Share of Sb replaced by P as a route to a target volume per atom in YSb (rock salt)

To find the share of Sb replaced by P that brings the volume per atom of YSb (rock salt) to 25.3 Å³ within 0.3 Å³, runs with PBEsol in VASP 6.6.1 are made at several settings. Runs could be performed at 0, 25, 50, 75 and 100 % and at no other settings.

At 100 %, the first run yields 22.0 Å³.

With the first run placed at the extreme end of the range and its result too low, the search could only move in one direction. 75 % was therefore tried next, giving 23.7 Å³.

The last two runs, joined by a straight line, point to about 51 %. The closest available setting, 50 %, gives 25.4 Å³.

Since this is within the tolerance of the target value, the search was complete after three runs.